# Pressure needed for a given lattice parameter c in HfO2 (P2_1/c)

Which pressure gives HfO2 (P2_1/c) a lattice parameter c of 5.34 Å, within 0.01 Å? Runs with PBE in SIESTA settle it. The search is limited to 0, 3, 6 and 12 GPa, as runs at other settings are not possible.

Starting at 12 GPa gives 5.10 Å.

The value so far is too low. Since pressure usually shortens the lattice parameters, the next setting is 6 GPa. It gives 5.23 Å.

By a straight line through the last two points, the target lies at about 0.9 GPa. 0 GPa is the nearest setting and gives 5.34 Å.

That result is close enough to 5.34 Å. The search stops after three runs.